At which pressure does the density of Pt (fcc) come to 21.578 g/cm³, within 0.040 g/cm³? We answer this with MEAM calculations in LAMMPS. Runs are available at 0, 3, 6 and 12 GPa and at no other setting.

Our first run uses 12 GPa and returns 22.373 g/cm³.
The value so far is too high. Since pressure raises the density, the search moves to 6 GPa, which gives 21.983 g/cm³.
The linear estimate from the last two runs points to about -0.2 GPa, so we run at 0 GPa, the closest available setting. It yields 21.555 g/cm³.
With this the search reaches 21.578 g/cm³ within the tolerance and stops.

The table below lists every run described above, in the order we carry them out.

| pressure (GPa) | density (g/cm³) |
|---|---|
| 12 | 22.373 |
| 6 | 21.983 |
| 0 | 21.555 |